## Matching a target surface energy within films that contain tantalum

12 films that contain tantalum are candidates. Target surface energy: 1.491 J/m², within 0.070 J/m². Each is calculated in turn with PBEsol in Quantum ESPRESSO. Earlier calculations give the mean nearest-neighbour distance of each candidate:

| candidate | crystal structure | film | mean nearest-neighbour distance (Å) |
|---|---|---|---|
| Ta2W(010) | Fmmm | 9.2 Å | 2.73 |
| TaRhO4(110) | I4_1md | 7.1 Å | 1.92 |
| ZrTaCN(110) | P4/mmm | 4.5 Å | 2.15 |
| TaNb2C3(010) | Immm | 4.4 Å | 2.13 |
| Ta2NbCN2(010) | Amm2 | 13.7 Å | 2.06 |
| TiTaO4(110) | I4_1md | 7.1 Å | 1.90 |
| Ta2AsP(100) | Imm2 | 10.1 Å | 2.49 |
| TaCrO4(100) | Cmmm | 9.7 Å | 1.91 |
| TiTaC2(110) | P4/mmm | 4.4 Å | 2.13 |
| TaNb3N4(100) | Imm2 | 7.4 Å | 2.09 |
| TaWMo(010) | Fmm2 | 11.3 Å | 2.70 |
| TaMoN2(10-10) | P-3m1 | 5.0 Å | 2.11 |

The choice is guided by earlier results for films that contain tantalum: where the mean nearest-neighbour distance is larger, the surface energy is mostly higher.

Beginning with TiTaO4(110), the result is 1.020 J/m². The result is too low, so Ta2NbCN2(010) follows, its mean nearest-neighbour distance larger at 2.06 Å. Result 3.581 J/m². Linear estimate from the last two results: mean nearest-neighbour distance about 1.93 Å. Closest remaining is TaRhO4(110), at 1.92 Å, giving 1.484 J/m². That meets the target. The search ends with this crystal after three runs.